**Search for the biaxial strain in the (100) plane that gives Ge2TeS (Cm) the wanted density**

Calculations with PBEsol (unnamed code) were used to establish which biaxial strain in the (100) plane brings the density of Ge2TeS (Cm) to 5.656 g/cm³, with a tolerance of 0.007 g/cm³. Runs are restricted to -3, -2, -1 and 0 %.

A value of 5.555 g/cm³ is obtained in the first run, at 0 %.

Given that stretching a crystal usually lowers its density, and that the value so far is too low, the next setting is -1 %. It gives 5.608 g/cm³.

A linear estimate from the last two points puts the target near -1.9 %, so the next run is at -2 %, the closest available setting. It yields 5.657 g/cm³.

With this value inside the tolerance, the search is complete.